## Selecting among crystals of space group Imm2 that contain germanium by density

The aim is to find, among 12 crystals of space group Imm2 that contain germanium, one whose density equals 3.31 g/cm³ within 0.08 g/cm³. Candidates are calculated one at a time with Tersoff, using LAMMPS 22 Jul 2025. The candidates and their known mean atomic mass are as follows.

| candidate | mean atomic mass (u) |
|---|---|
| SiGe5 | 65.21 |
| Si3Ge2 | 45.90 |
| Si5Ge | 35.51 |
| SiGe9 | 68.18 |
| SiGe2 | 57.78 |
| Si3Ge | 39.22 |
| Si9Ge5 | 43.99 |
| Si2Ge | 42.93 |
| Si7Ge3 | 41.45 |
| Si9Ge | 32.54 |
| Si11Ge3 | 37.63 |
| SiGe3 | 61.49 |

For crystals of space group Imm2 that contain germanium, earlier results indicate that the density is mostly higher where the mean atomic mass is higher. This trend guides the search. For SiGe2, the first candidate, the density comes out as 4.42 g/cm³. The value is too high. We therefore turn to Si7Ge3, whose mean atomic mass is lower at 41.45 u, and obtain 3.31 g/cm³. With a result matching 3.31 g/cm³, this crystal is the one sought, identified after two runs.